Step by step: screening crystals of four elements for their maximum zone-centre phonon frequency without LO shift

We want to find, among 14 crystals of four elements, a crystal with a maximum zone-centre phonon frequency without LO shift of 219.0 cm⁻¹, allowing 20.0 cm⁻¹ either way. The maximum zone-centre phonon frequency without LO shift is calculated for one candidate after another with PET-OMat-S in UPET.

We already have the mean atomic mass for all the candidates, as listed here.

```
candidate           mean atomic mass (u)
HfW2Si3Ge3 (I4mm)                  94.26
AlGa2In3As6 (C2)                   80.03
Al4Ni2AgRu (R-3m)                  54.28
Li2ZrWO6 (R3)                      38.49
MgPb2SeS2 (Imm2)                   96.97
HfTi2VO8 (Cmm2)                    37.76
CoAgAu4Sn6 (P3m1)                 138.91
CoPdSiGe (P2_1)                    66.52
InCuPtPb (F-43m)                  145.16
LaSmCu2Rh2 (Imm2)                 103.70
Sr2NiOsO6 (P4/mmm)                 52.02
ZrTi6PtSi8 (Pm)                    49.89
Mn2CdHgS4 (P3m1)                   68.89
LiIn2AgSe4 (I-4)                   82.54
```

A useful pattern from earlier results: among crystals of four elements, a higher mean atomic mass mostly comes with a lower maximum zone-centre phonon frequency without LO shift. We will use this as a guide. To begin, we take InCuPtPb, which gives 109.9 cm⁻¹. The result is below the target. Following the rule of thumb, we move to a lower mean atomic mass and choose LaSmCu2Rh2 (103.70 u), which gives 253.4 cm⁻¹. We are above the target, so we go to CoAgAu4Sn6, whose mean atomic mass of 138.91 u is higher. This gives 218.9 cm⁻¹. This lies within the tolerance, so the search ends with this crystal.